Screening crystals of space group F-43m by Fermi velocity

Which of 9 crystals of space group F-43m has a Fermi velocity of 6.6 ×10⁵ m/s, within 0.2 ×10⁵ m/s? To answer this, revPBE calculations in FLEUR were run for one candidate at a time. The geometries came from an earlier relaxation with PBE. The mean atomic mass of each candidate was already known and is listed below.

| candidate | mean atomic mass (u) |
|---|---|
| LaMgAlAu | 96.79 |
| CoNi2Pd | 70.68 |
| MnCoNi2 | 57.81 |
| GaNiCuAu | 97.23 |
| GaNiCuAg | 74.96 |
| GaNiCuPd | 74.60 |
| CoNi2Ru | 69.35 |
| GaNiCuPt | 96.76 |
| FeCoNi2 | 58.04 |

The search drew on earlier results for crystals of space group F-43m, in which a higher mean atomic mass mostly coincided with a higher Fermi velocity.

The search began with CoNi2Ru, which gave 1.9 ×10⁵ m/s.

The result lay below the target. The next candidate, GaNiCuAu, had a higher mean atomic mass (97.23 u) and gave 7.6 ×10⁵ m/s.

A straight line through the two latest results set the target near a mean atomic mass of 92.34 u, so GaNiCuPt, at 96.76 u, was calculated next. It gave 5.3 ×10⁵ m/s.

Below target, so the search moved to a higher mean atomic mass: LaMgAlAu (96.79 u) gave 6.7 ×10⁵ m/s.

This crystal met the target, so the search stopped here.